The aim is a crystal with an ionisation energy of 4.990 eV, within 0.070 eV, chosen from 11 films with (11-20) faces. Candidates are calculated one by one with PBEsol in GPAW.

I start from the band gap of the candidates, which is known from earlier calculations:

| candidate | crystal structure | film | band gap (eV) |
|---|---|---|---|
| Li4PCl(11-20) | R-3m | 8.4 Å | 1.35 |
| Zn5Si5Se2C5S3(11-20) | – | 8 Å, Se at the surface | 0.81 |
| MgCdSe2(11-20) | P3m1 | 6.4 Å | 2.17 |
| MgGeSb2(11-20) | P3m1 | 4.4 Å | 0.85 |
| Ga3Sb2P(11-20) | P3m1 | 6.3 Å | 0.15 |
| Si2Ge2SnC(11-20) | P3m1 | 3.8 Å | 0.57 |
| ZnCd2Te2Se(11-20) | P3m1 | 4.4 Å | 2.01 |
| InAlSb2(11-20) | R3m | 4.5 Å | 1.23 |
| Na3LiS4(11-20) | P-6m2 | 10.8 Å | 1.07 |
| Al2GaAs3(11-20) | P3m1 | 8.0 Å | 1.01 |
| CdS(11-20) | wurtzite | 12.4 Å | 1.61 |

Earlier results for films with (11-20) faces show that those with a larger band gap mostly have a higher ionisation energy. I use this to guide my choice.

The first candidate is MgCdSe2(11-20). It gives 5.948 eV.

Since the value lies above the target, I choose a crystal with a smaller band gap. This is InAlSb2(11-20) (1.23 eV), which gives 5.004 eV.

That is within the tolerance, so this is the crystal I was looking for.